**A target maximum zone-centre phonon frequency without LO shift among crystals that contain cobalt**

Using AM05 in SIESTA, we calculate the maximum zone-centre phonon frequency without LO shift of 10 crystals that contain cobalt one at a time until one lies within 9.0 cm⁻¹ of 449.0 cm⁻¹.

Known values of the volume per atom from earlier calculations are given for all candidates in the table below.

| candidate | volume per atom (Å³) |
|---|---|
| GaCo (CsCl type) | 11.5 |
| AlCo (CsCl type) | 11.3 |
| CoAsO3 (P4mm) | 10.4 |
| CoMo (CsCl type) | 13.0 |
| NbCo3 (Cu3Au type) | 11.6 |
| AlGaCo2 (P4/mmm) | 11.4 |
| CoBi (NiAs type) | 18.3 |
| CoSi2 (fluorite) | 12.5 |
| NbAlCo2 (P4/mmm) | 12.5 |
| CoSi (P2_13) | 10.5 |

Within crystals that contain cobalt, earlier results show that the maximum zone-centre phonon frequency without LO shift is mostly lower when the volume per atom is larger. Candidates are chosen with this in mind.

For NbCo3, the first candidate, the calculation gives 276.4 cm⁻¹. Since the value is below the target, the next choice is CoAsO3, whose volume per atom is smaller at 10.4 Å³. The result is 683.8 cm⁻¹. Drawing a straight line through the last two results gives a volume per atom of about 11.1 Å³ for the target. Next, then, is AlCo (11.3 Å³), with 350.1 cm⁻¹. This is too low, so the next candidate has a smaller volume per atom: CoSi, with 10.5 Å³. It gives 454.6 cm⁻¹. This crystal is the one that was looked for, and the search ends.